The question now is which of 10 crystals that contain manganese has a minimum optical phonon frequency of 93 cm⁻¹, to within 4 cm⁻¹. I calculate the minimum optical phonon frequency with PET-OMat-S in UPET, one candidate at a time.

From earlier calculations I already know the volume per atom of each candidate:

| candidate | volume per atom (Å³) |
|---|---|
| MnFe2Ni8Pd (P4mm) | 11.5 |
| Mn3Pd (P-6m2) | 12.3 |
| MnFe2Co2 (C2/m) | 11.5 |
| Mn5Ni2Pt3 (P4/mmm) | 13.9 |
| Mn2TeSe (P-6m2) | 21.2 |
| TiMn5Sn2 (Amm2) | 14.6 |
| ScMnCoMo (P4mm) | 14.4 |
| MnCuAgSnSe4 (I-4) | 25.8 |
| Mn2CrCo (Pmm2) | 10.8 |
| CaMn2Sb2 (P-3m1) | 26.7 |

I rely on a pattern seen earlier for crystals that contain manganese: those with a larger volume per atom mostly show a lower minimum optical phonon frequency.

Starting with TiMn5Sn2, I get 75 cm⁻¹. The value falls short, so I look for a smaller volume per atom and pick Mn3Pd, at 12.3 Å³. Its result is 95 cm⁻¹. This is near enough to 93 cm⁻¹, and I take this crystal as the one sought.